### Among crystals that contain ruthenium, a crystal with a given net spin moment per atom

Among 9 crystals that contain ruthenium, the aim is to find one with a net spin moment per atom of 0.541 μB, within 0.050 μB, by calculating the net spin moment per atom with r2SCAN+rVV10 in the unnamed plane-wave code for one candidate after another.

Listed below is the mean nearest-neighbour distance of each candidate, taken from earlier calculations.

\begin{tabular}{lrr}
\hline
candidate & structure & mean nearest-neighbour distance (Å) \\
\hline
Fe7Ru & Fm-3m & 2.600 \\
MnRu & CsCl type & 2.584 \\
ScRu2BiO6 & R3 & 2.074 \\
CoRu5Sn6 & C2/m & 2.654 \\
FeRu5Sn6 & C2/m & 2.657 \\
NiRuGe & P4/nmm & 2.399 \\
Ba2LaRuO6 & P-1 & 2.152 \\
MnRu5Sn6 & C2/m & 2.675 \\
Ba2TaRuO6 & Fm-3m & 2.169 \\
\hline
\end{tabular}

The choice is guided by earlier results for crystals that contain ruthenium: in these, a larger mean nearest-neighbour distance mostly comes with a larger net spin moment per atom. First comes MnRu, with a net spin moment per atom of 1.566 μB. With the result above the target, Ba2TaRuO6 is chosen for its smaller mean nearest-neighbour distance of 2.169 Å. It gives 0.100 μB. The value falls short, so the choice falls on a larger mean nearest-neighbour distance: NiRuGe (2.399 Å) yields 0.549 μB. The crystal thus meets the target within the tolerance, and the search ended.